Protocol: finding a chosen maximum atomic spin moment within a set of crystals of space group P4/mmm

Out of 8 crystals of space group P4/mmm we seek one whose maximum atomic spin moment is 3.155 μB to within 0.060 μB, computing the maximum atomic spin moment for one candidate at a time with AM05 in Quantum ESPRESSO. The structures used here had been relaxed beforehand with a different method, PBEsol. Before the search starts, the density of states near the Fermi level of the candidates is already available from earlier calculations. The values are collected here.

```
candidate,DOS within 0.2 eV of the Fermi level (states/eV per atom)
TaFePb2O6,0.3
Mn4Al5Co,0.5
CoPt,1.1
MgCoO2,0.7
FePt,0.7
Mn4Al5Ni,0.5
MgCrO2,0.6
NiPt,1.5
```

The choice of candidates is guided by a trend seen in earlier results for crystals of space group P4/mmm: where the density of states near the Fermi level is higher, the maximum atomic spin moment is mostly smaller.

The first candidate is FePt, with a maximum atomic spin moment of 2.916 μB. Because the last result falls short of the target, MgCrO2 is taken next for its lower density of states near the Fermi level of 0.6 states/eV per atom. Its result is 1.512 μB. The result for MgCrO2 moved away from the target, against the rule of thumb, so the density of states near the Fermi level is not all that counts. The search continues. Since the value is too low, the next crystal should have a lower density of states near the Fermi level. The choice is Mn4Al5Co, at 0.5 states/eV per atom, and it yields 2.218 μB. The result lies below the target, which points to a lower density of states near the Fermi level. The next candidate is TaFePb2O6, with 0.3 states/eV per atom, and it gives 3.119 μB. This value satisfies the tolerance, and the search among the crystals stops with this one.